### A screen of crystals with the fluorite structure for a given elastic constant C12

The task is to find a crystal with an elastic constant C12 of 83.5 GPa, within 4.0 GPa. There are 13 crystals with the fluorite structure to choose from. We calculate them one by one with PBE in VASP. Below is the formation energy of each candidate, as found in earlier calculations.

| candidate | formation energy (eV/atom) |
|---|---|
| BaCl2 | −2.620 |
| CoCu2 | 0.663 |
| NiSi2 | −0.349 |
| NiPt2 | 0.214 |
| BaF2 | −3.868 |
| MgF2 | −3.387 |
| NiAs2 | −0.135 |
| SrF2 | −3.940 |
| SnO2 | −1.396 |
| SrCl2 | −2.521 |
| LuH2 | −0.653 |
| HfO2 | −3.480 |
| LiGa2 | −0.031 |

Earlier results for crystals with the fluorite structure show a pattern. Those with a higher formation energy mostly have a higher elastic constant C12. We use this to choose the next candidate.

1. We start with NiPt2. The result is 179.0 GPa.
2. The value is above the target. Next comes MgF2, whose formation energy is lower at −3.387 eV/atom. The result is 24.8 GPa.
3. The straight line through the last two results reaches the target at a formation energy of about −2.016 eV/atom, and SrCl2 (−2.521 eV/atom) is closest among those left. It gives 17.4 GPa.
4. The rule of thumb did not work for SrCl2. Its result lies further from the target. The formation energy is only part of the story. We go on. Since the value is below the target, a candidate with a higher formation energy is chosen: NiAs2, at −0.135 eV/atom. Its result is 86.0 GPa.

So this is the crystal we were looking for.